**Candidate crystals that contain arsenic for a prescribed band gap**

Which of 14 crystals that contain arsenic has a band gap of 1.2 eV, within 0.2 eV? Calculations with LDA in CP2K 2026.2 are run for one candidate at a time. All calculations start from structures that had been relaxed with PBEsol. The mean atomic mass is already known for every candidate. The table below lists it.

| candidate | structure | mean atomic mass (u) |
|---|---|---|
| Rb3As5O9 | P31m | 45.59 |
| Ga3As2P | P3m1 | 65.00 |
| Ca2Al3As3 | P4mm | 48.23 |
| AlAsO4 | I-4 | 27.65 |
| Ca2In3As3 | P4mm | 81.17 |
| AlInAsP | R3m | 61.92 |
| In3B5As8 | Pm | 62.37 |
| Mn2Cu2SbAs | P4mm | 72.27 |
| Cs3As5O9 | P31m | 53.96 |
| K3Cu3As2 | R-3m | 57.22 |
| MgSnAs2 | I-42d | 73.21 |
| Al2Ga3Sb3As2 | Cm | 77.83 |
| Al3InAs4 | Amm2 | 61.93 |
| Al2AsPO8 | I-4 | 23.99 |

Earlier results for crystals that contain arsenic show that the mean atomic mass and the band gap mostly move in opposite directions. This trend guides the choice of candidates.

MgSnAs2 is calculated first. The result is 0.5 eV. Since the result is too low, a candidate with a lower mean atomic mass is chosen. Ga3As2P has a mean atomic mass of 65.00 u and gives 0.6 eV. Too low a value calls for a lower mean atomic mass. The candidate K3Cu3As2, with 57.22 u, is calculated next and gives 1.2 eV. With this result the sought crystal is found. The search is complete.